**Determination of the pressure at which ZnH6C2 (P2_1/c) attains a target exciton binding energy**

For ZnH6C2 (P2_1/c), the pressure giving an exciton binding energy of 1.414 eV, with a tolerance of 0.030 eV, was searched for. The calculations were carried out at the HSE06+BSE level using VASP 6.6.1. The calculations were based on structures relaxed in advance with HSE06+D3. For this search, computations are limited to the settings 0, 1, 2 and 3 GPa.

The first run, at 2 GPa, gave 0.978 eV. With the value below the target and only one run available, a second point was required. At 1 GPa, 1.164 eV was obtained. Drawing a straight line through the last two points yields about −0.3 GPa for the target. The next run was therefore performed at 0 GPa, giving 1.400 eV. The tolerance is met, and the search is concluded with three runs in total.